The biaxial strain in the (0001) plane at which VAl3O6 (R3) attains a chosen in-plane stress

For VAl3O6 (R3), we searched for the biaxial strain in the (0001) plane that brings the in-plane stress to −10.6 GPa, allowing a deviation of 1.0 GPa, using PET-OMat-S+D3(BJ) as implemented in UPET. Runs are available at -2, -1, +1 and +2 % and at no other settings.

The first run, at −1 %, gives −5.1 GPa.

The value so far is too high. Since more stretching needs more tensile stress, the next run moved to −2 %, which gave −10.6 GPa.

This is close enough to −10.6 GPa to satisfy the tolerance, and the search stops at this point.